At what strain along [010] under uniaxial stress does the volume per atom of Si3Ge5Sn2 (Imm2) reach 23.93 Å³, within 0.04 Å³? Calculations with r2SCAN in GPAW 26.7.0 answer this. Runs are possible only at -1.5, 0, +1.5 and +3 %.

The first setting tried is 0 %. It yields 24.02 Å³. The value so far is too high. Since stretching a crystal usually gives it more volume, the next setting is −1.5 %. It gives 23.80 Å³. No setting meets the target of 23.93 Å³. The neighbouring settings −1.5 % and 0 % bracket it, but neither result is within the tolerance. The closer one is 0 %, with 24.02 Å³. A straight line between the two results reaches 23.93 Å³ at about −0.6 %.